# Control of the volume per atom of HfTiSe4 (C2/m) by the biaxial strain in the (001) plane

The task is to find the biaxial strain in the (001) plane at which HfTiSe4 (C2/m) has a volume per atom of 22.39 Å³, within 0.03 Å³, using PBE+D3(BJ) in VASP. Calculations are available only at the following settings: -2.25, -1.5, -0.75 and 0 %.

The run at -2.25 % comes first and gives 21.72 Å³.

The result is too low, and because stretching a crystal usually gives it more volume, the next setting is -1.5 %. It yields 21.95 Å³.

A straight line through the last two runs reaches the target at about -0.07 %. The nearest available setting, 0 %, gives 22.39 Å³.

The value falls inside the tolerance around the target, 22.39 Å³, and the search ends.